For Bi (bcc), the task is to locate the volume per atom that gives a pressure of −4.7 GPa, with a tolerance of 0.2 GPa. The runs are done with PBEsol+D3(BJ) in VASP 6.6.1. We cannot choose the setting freely, because runs are possible only at 25.065, 26.204, 27.344, 29.622, 30.762, 31.046 and 31.901 Å³.

At 31.901 Å³, the starting point, the result is −5.8 GPa. Our current result is too low. We know from physics that a smaller volume means a higher pressure. This points to 29.622 Å³ as the next setting, and the calculation gives −2.4 GPa.

From a straight line through the two latest points, the target should lie near 31.16 Å³. The closest setting available, 31.046 Å³, yields −4.8 GPa. With this value inside the tolerance, the search is complete after three runs.